At what pressure does the band gap of Sc3InO6 (Pm) reach 2.83 eV, to within 0.01 eV? This question is addressed here by calculations with PBE in GPAW 26.7.0. The set of settings at which calculations were possible is limited to 0, 2, 4 and 8 GPa.

At 8 GPa, the initial run yields 2.92 eV. A value that is too high at an extreme setting leaves only one direction open. Accordingly, 4 GPa was examined next, and it gave 2.83 eV. The result is therefore within the tolerance, and the search concludes.